Task: find the biaxial strain in the (0001) plane at which the Fermi velocity of MnFeTe2 (P-3m1) reaches 3.45 ×10⁵ m/s, within 0.01 ×10⁵ m/s. Calculations with PBEsol in VASP answer this. Calculations can be set up at -1, -0.5, 0, +0.5 and +1 % and at no other settings.

Starting at 0 % gives 3.30 ×10⁵ m/s. The value is below target. To find the direction, the next run is at +0.5 %: 3.38 ×10⁵ m/s. A straight line through the last two runs reaches the target near +0.94 %. The nearest available setting, +1 %, gives 3.45 ×10⁵ m/s. The target is met within the tolerance, which ends the search.